Searching crystals of space group I4/mmm that contain gallium for a chosen maximum zone-centre phonon frequency without LO shift

Among 11 crystals of space group I4/mmm that contain gallium, find one with a maximum zone-centre phonon frequency without LO shift of 292.5 cm⁻¹ to within 20.0 cm⁻¹. Each candidate needs its own PET-OMAD-S calculation in UPET.

The mean atomic mass of each candidate is known in advance. Here it is.

| candidate | mean atomic mass (u) |
|---|---|
| Sc3Ga2N5 | 34.43 |
| Ga5Te3S2 | 79.55 |
| Sc2GaC2 | 36.73 |
| GaTl5Bi6 | 195.46 |
| Sc3GaN4 | 32.58 |
| NbGa3 | 75.52 |
| Sc2GaN3 | 33.61 |
| Y2Sc2GaN5 | 40.75 |
| YSc2GaN4 | 38.07 |
| Al2Ga | 41.23 |
| V2Ga | 57.20 |

Earlier results for crystals of space group I4/mmm that contain gallium show a pattern. Those with a higher mean atomic mass mostly have a lower maximum zone-centre phonon frequency without LO shift. This guides our choice.

The first candidate is V2Ga. Its maximum zone-centre phonon frequency without LO shift comes out at 265.2 cm⁻¹. The value falls short. We choose Y2Sc2GaN5 next, since its mean atomic mass, 40.75 u, is lower. It gives 759.8 cm⁻¹. The last two results, joined by a straight line, point to a mean atomic mass of roughly 56.29 u. Next: Al2Ga (41.23 u), result 280.0 cm⁻¹. That is the crystal we wanted. It took three runs.